Among 13 crystals of 5 elements, we look for one with a mean nearest-neighbour distance of 2.8011 Å, to within 0.0300 Å. Each candidate is calculated in turn with PBEsol, using VASP 6.6.1.

The mean atomic mass is already known for each candidate, as listed below.

```
candidate       structure  mean atomic mass (u)
Mg3ZnSi2Ge2O12         P1                 26.59
ZnAg2HgAs2S6           P1                 68.66
HfTiTa4Nb4C10        P2/m                 72.09
Zn7CdTe4Se2S2          Pm                 81.41
TiAl3CoNiRh2         Amm2                 56.53
In4B2Sb2AsP3           Cm                 74.36
Cd2Pb4TeSe4S         Amm2                127.43
SrZrNbPbO6            I-4                 57.49
Na2BH4ClO4         P4/nmm                 13.36
YSc4AlIn2N8          C2/m                 39.84
TiNbAl3NiRu4         Amm2                 68.47
Zr2Hf2Nb2C3N3          Pm                 66.94
ZrHfTiRuN4           P2/m                 59.33
```

For crystals of 5 elements, earlier results suggest that where the mean atomic mass is higher, the mean nearest-neighbour distance is mostly larger as well. That points us toward the next candidate.

Our first choice is TiNbAl3NiRu4. The result is 2.5496 Å.

Too low. The next candidate, Zn7CdTe4Se2S2, has a higher mean atomic mass of 81.41 u and gives 2.4833 Å.

Zn7CdTe4Se2S2 did not behave as the rule of thumb predicts, since its result moved away from the target. So the mean atomic mass is not everything, and we continue. Since the value is too low, we pick a candidate with a higher mean atomic mass. That is Cd2Pb4TeSe4S, at 127.43 u, which yields 2.8057 Å.

With this crystal the target of 2.8011 Å is met, and the search ends after three runs.